This entry records a search over biaxial strain in its plane for GaSe (single layer). The target is an electron affinity of 3.54 eV, within 0.03 eV, and each run is a PBEsol calculation in Quantum ESPRESSO. The available runs cover -1.2, 0, +1.2 and +2.4 % and nothing in between.

The first run, at 0 %, gives 3.77 eV. That is too high, and one run does not tell me which way to go, so I try +2.4 % next. It gives 4.20 eV.

Drawing a straight line through the last two results puts the target at about -1.3 %. At -1.2 %, the nearest setting I can use, the result is 3.54 eV. That is within the tolerance, so I ended the search here after three runs.

Each run discussed in this entry appears in the following table, in the order it was made.

```
strain (%),electron affinity (eV)
0,3.77
2.4,4.20
-1.2,3.54
```